## Selecting from crystals of three elements by mean nearest-neighbour distance

We calculate the mean nearest-neighbour distance of 9 crystals of three elements one after another, with PET-OMat-S in UPET, until one lands within 0.030 Å of 2.486 Å. For every candidate, the mean atomic mass is known in advance:

| candidate | structure | mean atomic mass (u) |
|---|---|---|
| Al3Ga2N5 | R3m | 29.0 |
| Li2CdPb | F-43m | 83.4 |
| Al2Ni3Cu3 | R-3m | 52.6 |
| Hf3SiO8 | Amm2 | 57.6 |
| Co4Si3Ge | Im-3m | 49.1 |
| TaNbRu2 | P4/mmm | 119.0 |
| Zr2HfO6 | Immm | 50.8 |
| PdRuSi2 | P4/mmm | 65.9 |
| Al7In2Ni6 | R3 | 51.4 |

Among crystals of three elements, earlier results show that a higher mean atomic mass mostly goes with a larger mean nearest-neighbour distance. This guides the choice. We start with TaNbRu2. Its mean nearest-neighbour distance comes out as 2.723 Å. The result exceeds the target. We move to a lower mean atomic mass and pick Li2CdPb (83.4 u), which gives 3.034 Å. The result for Li2CdPb moves away from the target, against the rule of thumb, so the mean atomic mass does not decide everything. Since the value is too high, we choose Co4Si3Ge, whose mean atomic mass is lower at 49.1 u. Its result is 2.444 Å. From a straight line through the last two points, the target falls at a mean atomic mass of about 51.5 u. We take Al7In2Ni6 (51.4 u), the nearest one left, and get 2.456 Å. That is within the tolerance, so this crystal is the one sought. The search stops here.